### Biaxial strain in the (110) plane as a means of setting the mean nearest-neighbour distance of BaSrHf2O6 (Fm-3m)

At which biaxial strain in the (110) plane does the mean nearest-neighbour distance of BaSrHf2O6 (Fm-3m) come to 2.2371 Å, to within 0.0004 Å? Calculations with PBEsol in VASP are used to answer this. Calculations are available only at the following settings: -0.8, 0, +0.8 and +1.6 %.

At 0 %, the initial calculation yields 2.2340 Å. So far the result is too low. It is known that stretching a crystal usually moves its atoms apart. The search therefore moves to +1.6 %, which yields 2.2378 Å. Between 0 % and +1.6 % the value passes through the target, so a run at +0.8 % is made in that interval. It returns 2.2358 Å. The target of 2.2371 Å is not reached within the tolerance at any available setting. It falls between the values obtained at +0.8 % and +1.6 %, which are neighbours in the list of settings. The setting +1.6 % gives the nearest value, 2.2378 Å, and linear interpolation suggests about +1.32 % for the target.